This search covers 13 crystals that contain gallium. It seeks a median optical transition energy of 6.451 eV (tolerance 0.070 eV) and calculates it with HSE06 in VASP for one candidate at a time.

Earlier calculations give the following band gap for the candidates.

```
candidate,band gap (eV)
GaN (zinc blende),3.06
AlGaCu2Se4 (I-4),1.81
Sc3Ga5N8 (I-4m2),3.38
AlGaAg2Se4 (I-4),1.89
Ga2TeS2 (I4_1md),3.08
AlGa2Ag3S6 (P31c),2.11
ScGa3N4 (P-43m),3.69
AlGaAu2Se4 (I-4),0.76
Mg2GaAgS4 (I-42m),3.30
AlGaTeS2 (Pmm2),3.20
GaInS3 (Cc),2.53
AlGaTeS2 (Imm2),2.95
Sc3GaN4 (P-43m),3.29
```

Guide for crystals that contain gallium, from earlier results: a larger band gap mostly comes with a higher median optical transition energy.

1. The search starts with AlGaTeS2 (Pmm2), which gives 6.622 eV.
2. The result exceeds the target, so the search moves to a smaller band gap: Ga2TeS2 (3.08 eV) yields 6.427 eV.

This is the crystal that was sought, and the search ends.